### Search over pressure for a chosen mean nearest-neighbour distance of BaSe (rock salt)

For BaSe (rock salt) I look for the pressure that brings the mean nearest-neighbour distance to 3.2628 Å, give or take 0.0020 Å, using PBEsol in VASP. My calculations are restricted to 0, 0.5, 1 and 2 GPa, so the answer has to come from those runs.

At 1 GPa the first run gives 3.2494 Å. Pressure usually brings the atoms closer together. With the current value too low, that points me to 0.5 GPa, and the run there gives 3.2618 Å. That is inside the tolerance, and I need no further runs.